This search looks among 11 crystals that contain gallium for a band gap of 0.55 eV within 0.10 eV. Candidates are taken one by one, and each is calculated with HSE06 in VASP. Before these calculations, all structures were relaxed with a different method, r2SCAN.

The mean atomic mass of each candidate is already known and is listed below.

| candidate | mean atomic mass (u) |
|---|---|
| Ga7As3P4 (R3m) | 60 |
| Al2GaIn5Sb2N6 (Pm) | 64 |
| AlGaIn2P4 (P-42m) | 56 |
| GaIn2As2P (I-4m2) | 80 |
| Sc2GaIn2N5 (R-3m) | 46 |
| Sr3Ga2S6 (I4/mmm) | 54 |
| Al2Ga4Sb3As3 (P3m1) | 77 |
| ScAlGa2N4 (P3m1) | 33 |
| Al3Ga2Sb4P (R3m) | 74 |
| GaP (wurtzite) | 50 |
| ScGaIn2O6 (Cm) | 44 |

Among crystals that contain gallium, a higher mean atomic mass has mostly gone with a smaller band gap in earlier results. This guides which candidate to try next.

1. The first candidate is Ga7As3P4, and its band gap comes out as 1.84 eV.
2. Because the last result is too high, the next choice is Al3Ga2Sb4P, a crystal with a higher mean atomic mass (74 u). It gives 0.69 eV.
3. We next take Al2Ga4Sb3As3, whose mean atomic mass of 77 u is closest to the linear estimate of 76 u from the last two results. It gives 0.54 eV.

This matches the target of 0.55 eV within the tolerance, so this crystal is the one we were looking for, found after three runs.